### Finding the shear strain between [11-20] and [1-100] that gives GaP (R-3m) a chosen minimum direct gap

The aim is to find the shear strain between [11-20] and [1-100] at which GaP (R-3m) has a minimum direct gap of 1.816 eV, to within 0.010 eV. Each trial setting is calculated with GLLB-SC using GPAW. The atomic positions and cell shapes had already been relaxed with PBEsol, not with the method used for these calculations. Runs are available at 0, +1.5, +3 and +4.5 % and at no other settings.

A first calculation at 0 % returns 1.889 eV. With the first run at a limit of the range and its value too high, the remaining choices all lie on one side. The run at +1.5 % yields 1.840 eV. The last step went the right way but not far enough, so the next run is at +3 %, further on. It gives 1.783 eV. The target of 1.816 eV is bracketed by the results of the adjacent settings +1.5 % and +3 %, and neither result lies within the tolerance. This ends the search without a match. The best available is +1.5 %, with 1.840 eV, while a straight line between the two results gives about +2.1 % as the setting that would reach the target.